**Strain along [010] under uniaxial stress as a control parameter for the volume per atom of SnPb5Se2S4 (C2/m)**

The aim here is to find the strain along [010] under uniaxial stress at which the volume per atom of SnPb5Se2S4 (C2/m) equals 26.012 Å³ to within 0.020 Å³. The calculations use PET-OMAD-S as implemented in UPET 0.3.1. Calculations are available only at -3, -1.5, 0 and +1.5 %.

At 0 %, the starting point, the value is 26.236 Å³.

So far the value is too high. It is known that stretching a crystal usually gives it more volume. The next run accordingly used -1.5 % and obtained 26.134 Å³.

A straight line through the previous two results crosses the target at about -3.3 %. Taking the nearest available setting, -3 %, yields 26.021 Å³.

The value falls within the tolerance, which ends the search after three runs.